This search identifies, among 12 crystals of space group Imm2, a crystal whose mean nearest-neighbour distance equals 2.5306 Å within 0.0200 Å, calculating one candidate at a time (PET-OMAD-S, UPET 0.3.1). Known values of mean atomic mass for all candidates are given below.

| candidate | mean atomic mass (u) |
|---|---|
| Cd2PbTe2Se | 128 |
| Si5C | 25 |
| TaNbAsP | 95 |
| Ge9Sn | 77 |
| Si3Ge3Sn4 | 78 |
| In5Sb2P3 | 91 |
| SiGe5 | 65 |
| Cd5TeSe2S2 | 91 |
| Ga5As3P2 | 64 |
| GaIn2As2N | 77 |
| Cd3TeSeS | 96 |
| TiNbMo2 | 83 |

Earlier results for crystals of space group Imm2 show that a higher mean atomic mass mostly goes with a larger mean nearest-neighbour distance, which guides the choice. We start with Cd5TeSe2S2, whose mean nearest-neighbour distance comes out as 2.5837 Å. Too high. A lower mean atomic mass is needed, so TiNbMo2 (mean atomic mass 83 u) is calculated, giving 2.6839 Å. Against the rule of thumb, the value for TiNbMo2 moved away from the target. The mean atomic mass is therefore only a partial guide, and the search proceeds. Since the value lies above the target, we turn to SiGe5, whose mean atomic mass is lower at 65 u. It gives 2.4169 Å. To raise the result, the next candidate has a higher mean atomic mass: Si3Ge3Sn4 at 78 u, yielding 2.5301 Å. This is the crystal sought, found after four runs.